### Target volume per atom for Sc3Ga2N5 (I4/mmm): search over share of Ga replaced by Al

The share of Ga replaced by Al is sought at which Sc3Ga2N5 (I4/mmm) has a volume per atom of 10.510 Å³, to within 0.020 Å³. The volume per atom is calculated with r2SCAN using the unnamed plane-wave code. Calculations are available only at the following settings: 0, 25, 50, 75 and 100 %.

At 75 %, the first run yields 10.400 Å³. The result falls short of the target. To establish the direction, a second run is made at 25 %. It gives 10.604 Å³. Linear estimation from the last two runs places the target near 48 %. The closest available setting, 50 %, gives 10.502 Å³. This lies within the tolerance of the target value, and the search ends here.